Finding the thickness of a film with (110) faces that gives Si2N2O (Cmc2_1) a desired electron affinity

The question here is at which thickness of a film with (110) faces the electron affinity of Si2N2O (Cmc2_1) reaches 3.093 eV, within 0.020 eV. Calculations with PBEsol in Quantum ESPRESSO are used to answer it. Calculations are available only at the following settings: 4.7, 9.4, 14.1 and 18.8 Å.

At 18.8 Å, the first run gives 2.990 eV. The opening run was placed at the edge of the range of settings. Its result fell short of the target, which leaves only the settings on one side to explore. Moving to 14.1 Å gives 3.013 eV. Continuing in the same direction to 9.4 Å gives 3.095 eV, as the previous step had not gone far enough. With that, the target is met within the tolerance, and the search ends.